This search goes through 12 single layers to find one with an effective electron mass of 0.08 mₑ within 0.02 mₑ. The calculations use PBEsol in CP2K, one crystal at a time. The following table lists the band gap of each candidate, taken from earlier calculations.

```
candidate,band gap (eV)
HgBr2,2.103
Mo3TeS5,1.617
Sn2SbPCl2,0.759
GaSe,2.001
HgCl2,2.459
BiSbTe3,0.752
Mo3Se2S4,1.736
W3TeS5,1.657
Sn2AsPCl2,1.488
Sn2PNCl2,0.652
PtSnSeS3,1.041
Sn2BiPCl2,0.340
```

In earlier results for single layers, crystals with a larger band gap were mostly found to have a larger effective electron mass. This is taken into account when selecting the next candidate.

For HgCl2, the first crystal calculated, the result is 0.70 mₑ. This is too high, so a crystal with a smaller band gap is next: Sn2SbPCl2, whose band gap is 0.759 eV. It gives 0.12 mₑ. Following a straight line through the last two results, the target should lie near a band gap of 0.642 eV. The closest remaining candidate, Sn2PNCl2 at 0.652 eV, gives 0.17 mₑ. The step to Sn2PNCl2 increased the distance to the target. Clearly the band gap does not account for everything, so we continue. To bring the value down, we go to a smaller band gap. The candidate Sn2BiPCl2, at 0.340 eV, gives 0.09 mₑ. This crystal therefore meets the requirement, which completes the search.